This section follows a search for the biaxial strain in the (001) plane at which the maximum zone-centre phonon frequency without LO shift of Ba2HfS4 (I4/mmm) equals 407.9 cm⁻¹ within 2.0 cm⁻¹, using r2SCAN in the unnamed plane-wave code. The calculations can only be run at the following settings: -2.25, -1.5, -0.75 and 0 %.

A first calculation at 0 % yields 358.5 cm⁻¹. Since the first run, made at the end of the range, gave a value that was too low, every setting that could raise it lies on the same side. We take -0.75 % next and find 374.6 cm⁻¹.

Drawing a straight line through the last two results, we expect the target near -2.30 %. We run the closest available setting, -2.25 %, and obtain 408.3 cm⁻¹. Since this lies within the tolerance, no further runs are needed. In total the search took three runs.